Finding the strain along [1-100] under uniaxial stress at which Al5Ga2As5P2 (R3m) reaches a target band gap

Calculations with PBE in SIESTA are used to locate the strain along [1-100] under uniaxial stress at which Al5Ga2As5P2 (R3m) has a band gap of 0.67 eV, within 0.03 eV. Calculations are available only at -4.5, -3, -1.5 and 0 %.

At 0 %, the starting point, the value is 1.22 eV. A value that is too high at the extreme setting of the range leaves only one direction open. The search continued with -3 % and obtained 0.85 eV.

A straight line through the last two runs reaches the target at about -4.5 %. The nearest available setting is -4.5 %, which gives 0.66 eV. This satisfies the tolerance around the target 0.67 eV, and the search concludes after three runs.

The table below lists all runs described above in the order in which they were carried out.

| strain (%) | band gap (eV) |
|---|---|
| 0 | 1.22 |
| -3 | 0.85 |
| -4.5 | 0.66 |